**GeC (P3m1): reaching a set volume per atom by adjusting biaxial strain in the (0001) plane**

This part concerns GeC (P3m1). Using r2SCAN calculations in the unnamed plane-wave code, I search for the biaxial strain in the (0001) plane at which its volume per atom is 11.3 Å³, give or take 0.1 Å³. I can only run calculations at the following settings: -4.5, -3, -1.5 and 0 %.

My first calculation was at −4.5 %. The result is 11.0 Å³. The value so far was too low. Since stretching a crystal usually gives it more volume, I moved to −1.5 %, on the side this points to, and obtained 11.6 Å³.

The linear estimate from the last two runs is about −3.0 %. At −3 %, the nearest setting I can use, the result is 11.3 Å³. Since this is within the tolerance, no further runs were needed.